The aim is to find, among 15 films that contain selenium, one with an electron affinity of 3.0 eV, within 0.1 eV. Candidates are calculated one at a time with PBE in GPAW 26.7.0. Before these calculations, all structures were relaxed with PBEsol.

The table below lists the band gap of each candidate, taken from earlier calculations.

| candidate | crystal structure | film | band gap (eV) |
|---|---|---|---|
| Ru2Te3Se(010) | – | 13 Å, Se at the surface | 0.25 |
| MgGeSe3(11-20) | R3c | 6.6 Å | 1.25 |
| NaBiSe2(11-20) | R3m | 4.9 Å | 1.45 |
| Zn2SeS(11-20) | R3m | 3.9 Å | 2.93 |
| CdHgTeSe(11-20) | P3m1 | 8.9 Å | 1.10 |
| InTlSe2(101) | I4/mcm | 7.8 Å | 1.33 |
| CdHgSeS(11-20) | R3m | 6.4 Å | 1.19 |
| Ge2SnTe2Se(11-20) | P3m1 | 4.2 Å | 0.77 |
| HgSe(11-20) | wurtzite | 10.9 Å | 0.59 |
| Zn5Si5Se2C5S3(11-20) | – | 8 Å, Se at the surface | 0.82 |
| Pb2SeS(11-20) | P3m1 | 5.0 Å | 1.73 |
| Mg2Zn2TeSe3(11-20) | – | 8 Å, Te at the surface | 2.42 |
| Bi2SeO2(101) | I4/mmm | 11.1 Å | 1.35 |
| SnSe(110) | rock salt | 4.2 Å | 1.17 |
| In2CdSe4(101) | I-42m | 15.5 Å | 0.90 |

Earlier results for films that contain selenium show that those with a larger band gap mostly have a smaller electron affinity, and this guides the choice.

The search begins with NaBiSe2(11-20), which gives 3.9 eV. Too high. Next comes Mg2Zn2TeSe3(11-20), whose band gap is larger at 2.42 eV, and it gives 3.5 eV. Since the result is too high, Zn2SeS(11-20) is chosen for its larger band gap (2.93 eV). It gives 3.0 eV. That value lies within the tolerance, and the search among crystals ends here after three runs.